At which strain along [010] under uniaxial stress does the volume per atom of Al3InN4 (Cm) come to 11.443 Å³, within 0.020 Å³? This is answered with calculations in UPET 0.3.1, using PET-MAD-S 1.6. We can run calculations at the following settings only: -3, -1.5, 0, +1.5 and +3 %.

The first run is at 0 %. It gives 11.620 Å³.

The last value was too high. It is known that stretching a crystal usually gives it more volume. We therefore try −1.5 %. With this setting the result is 11.533 Å³.

The last two runs define a straight line. That line meets the target at about −3.1 %. The next run is at the nearest available setting, −3 %, and gives 11.438 Å³.

The result falls inside the tolerance. The search is complete.